## Among crystals that contain zinc: which crystal has the formation energy we need

The task: among 15 crystals that contain zinc, find one whose formation energy is -0.6733 eV/atom, within 0.0700 eV/atom. We run PBE+D3 in SIESTA for one crystal at a time.

Here is the mean nearest-neighbour distance of each candidate, as found in earlier calculations.

```
candidate	structure	mean nearest-neighbour distance (Å)
MgZn2HgTe4	P-4m2	2.69
MgZnCd2S4	P222_1	2.43
Zn3Cd5Te8	Cm	2.73
ZnSnO3	R-3	2.06
MgZn2O3	Cm	1.99
ZnTe	wurtzite	2.67
ZnPbTe2	P3m1	2.82
ZnCd5Se4S2	P3m1	2.54
ZnHgSe2	P3m1	2.51
ZnCd3P8	C222	2.34
K4ZnAsP	R3m	2.86
MgZnSe2	Cm	2.50
MgZnSiGeO6	R3	1.87
MgZnPF	P-6m2	2.30
ZnPO3	R3	1.68
```

Among crystals that contain zinc, a larger mean nearest-neighbour distance mostly goes with a higher formation energy, according to earlier results. That helps us pick the next candidate.

1. First up is MgZn2O3, with a formation energy of -2.0051 eV/atom.
2. That is too low. So next we pick a crystal with a larger mean nearest-neighbour distance: MgZn2HgTe4, at 2.69 Å. It gives -0.3919 eV/atom.
3. From the last two results, a straight line points to a mean nearest-neighbour distance of roughly 2.57 Å. We take ZnCd5Se4S2, with 2.54 Å, as the closest. It gives -0.6470 eV/atom.

That is close enough to -0.6733 eV/atom. This crystal is the one we wanted.